The task is to set the strain along [100] under uniaxial stress so that the volume per atom of Si2GeSn2 (Imm2) is 25.759 Å³, give or take 0.020 Å³. We use PBEsol calculations in the unnamed plane-wave code. Only the following settings are possible for the runs: -1.2, 0, +1.2 and +2.4 %.

We begin with a run at 0 %. It gives 25.897 Å³. The result was too high, so the setting had to change. From physics, stretching a crystal usually gives it more volume. This points to -1.2 %, which gave 25.765 Å³. This is within the tolerance, and the search is finished.